Which share of Sb replaced by As gives AlGa3Sb4 (Amm2) a density of 4.931 g/cm³ within 0.008 g/cm³? Calculations with MACE-MPA-0 in MACE answer this. The accessible settings are limited to 0, 25, 50, 75 and 100 %.

We start at 50 % and obtain 4.906 g/cm³. The value is too low, but a single point gives no direction. At 25 % the result is 4.946 g/cm³. The search ends without a match. The results at 25 % and 50 %, which are neighbours among the available settings, bracket 4.931 g/cm³, yet both fall outside the tolerance. 25 % comes closest, at 4.946 g/cm³. Linear interpolation puts the target near 34 %.